At which biaxial strain in the (10-10) plane does the strain normal to the plane of Ba3Nb2SnO9 (P-3m1) reach 0.808 %, within 0.200 %? Calculations with r2SCAN in VASP are used to find it. The available settings are -2, -1, +1 and +2 %, and runs at any other setting are not possible.

A first calculation at +2 % yields −1.490 %.

The current value is too low. Since a crystal that is stretched in a plane usually gets thinner across it, the next run uses +1 %, which gives −0.764 %.

The last two results, joined by a straight line, reach the target at about −1.2 %. At −1 %, the nearest available setting, the result is 0.805 %.

This is within the tolerance, and the search ends after three runs.

The runs are summarized below in the order in which they were performed.

| strain (%) | normal strain (%) |
|---|---|
| 2 | −1.490 |
| 1 | −0.764 |
| −1 | 0.805 |